# Share of Mg replaced by Cd and the lattice parameter c of MgAg (CsCl type)

This section asks one question. What share of Mg replaced by Cd gives MgAg (CsCl type) a lattice parameter c of 5.77 Å, within 0.01 Å? Runs with PET-MAD-S 1.6 in UPET settle it. The calculations can be done at 0, 33.3, 66.7 and 100 % only.

First, a run at 0 %. It gives 5.72 Å. The search started from an extreme setting. That run gave a value that was too low. All remaining settings therefore lie on one side. The next choice was 66.7 %, which gave 5.77 Å. This matches the target within the tolerance, so the search ends after two runs.